# Product of resistivity and mean free path search among crystals that contain aluminium

Which of 12 crystals that contain aluminium has a product of resistivity and mean free path of 18.87 ×10⁻¹⁶ Ω m² within 0.40 ×10⁻¹⁶ Ω m²? Candidates calculated in turn with PBEsol using the unnamed code.

From earlier calculations, Fermi velocity is already available for each candidate:

| candidate | mean Fermi velocity (×10⁵ m/s) |
|---|---|
| Ti2AlCu (P3m1) | 2.72 |
| TiAlAgRu (I-4m2) | 3.44 |
| AlRu (CsCl type) | 5.67 |
| Al2CoAg (Heusler) | 5.36 |
| NbAlRh2 (P4/mmm) | 5.74 |
| Al2CoIr (Heusler) | 3.47 |
| AlRu (P3m1) | 3.62 |
| GaAlSb2 (C222) | 10.41 |
| AlCu3 (Fm-3m) | 11.81 |
| AlAg (P4/nmm) | 8.83 |
| TiAlIr (I4mm) | 2.37 |
| Al2NiPt (Heusler) | 7.97 |

For crystals that contain aluminium, earlier results give a trend: where the Fermi velocity is higher, the product of resistivity and mean free path is mostly smaller. The choice of candidates follows this.

1. Start with GaAlSb2: 10.61 ×10⁻¹⁶ Ω m².
2. To bring the result up, AlRu (P3m1) is calculated next, with a lower Fermi velocity of 3.62 ×10⁵ m/s. It gives 13.04 ×10⁻¹⁶ Ω m².
3. This is too low, so the next candidate has a lower Fermi velocity: Ti2AlCu, with 2.72 ×10⁵ m/s. It gives 18.88 ×10⁻¹⁶ Ω m².

This crystal fits. No further candidates checked.